Which of 10 crystals of space group Cm has a bulk modulus of 69 GPa, within 2 GPa? To answer this, we run HSE06 calculations in the unnamed plane-wave code, one candidate at a time. The following table shows the formation energy of the candidates, which earlier calculations provide.

```
candidate,formation energy (eV/atom)
AlB2SbAsP,-0.01
ZnGaCuS3,-0.79
Zn3Be3TeSe5,-0.77
Mg2Cd2TeS3,-1.05
GaCdCuS3,-0.71
Al2B4Sb2AsP3,-0.07
BaSr3CaO5,-2.72
Zr4Si3Ge5,-0.67
Mg2Cd2Te3S,-0.90
Al2B4Sb2As3P,-0.01
```

Earlier results for crystals of space group Cm show that those with a higher formation energy mostly have a higher bulk modulus. I use this to guide the choice.

The search opens with Zr4Si3Ge5, which gives 126 GPa. To bring the result down, we look for a crystal with a lower formation energy. Mg2Cd2TeS3, at -1.05 eV/atom, gives 52 GPa. We fit a straight line to the last two results and obtain a formation energy of about -0.96 eV/atom for the target. The closest remaining candidate, Mg2Cd2Te3S with -0.90 eV/atom, gives 42 GPa. With Mg2Cd2Te3S, the result moves the wrong way, contrary to the rule of thumb. This shows that more than the formation energy matters, so we keep searching. To raise the result, we look for a crystal with a higher formation energy. GaCdCuS3, at -0.71 eV/atom, gives 68 GPa. The result falls within the tolerance, so this is the crystal the search is after.